The volume per atom of HfNb2Pb3O9 (Cmmm) is to reach 12.86 Å³, within 0.03 Å³, by choice of the biaxial strain in the (001) plane. Runs use PBEsol in VASP. No settings other than -3, -2, -1 and 0 % are available for runs.

First run at 0 %: 13.39 Å³.

The value so far is too high. Since stretching a crystal usually gives it more volume, the next run uses -2 %, which gives 13.03 Å³.

A straight line through the last two runs reaches the target at about -2.9 %. The nearest available setting, -3 %, gives 12.86 Å³.

This is within the tolerance. The search is complete after three runs.